### Finding the share of In replaced by Ga at which In5Sb2As3 (Cm) reaches a target volume per atom

The aim is to find the share of In replaced by Ga at which In5Sb2As3 (Cm) has a volume per atom of 28.74 Å³, to within 0.30 Å³. The runs use PBE in VASP. The choice is limited to 0, 20, 60, 80 and 100 %. Settings in between can't be run.

Run one is at 0 % and yields 32.26 Å³. Too high on the first run, at the edge of the range. Only one direction is left to search. With 20 %, the result is 30.99 Å³. Going by a straight line through the last two results, the target should be near 55 %. At 60 %, the nearest setting, we get 28.54 Å³. That is within the tolerance, so the search stops here.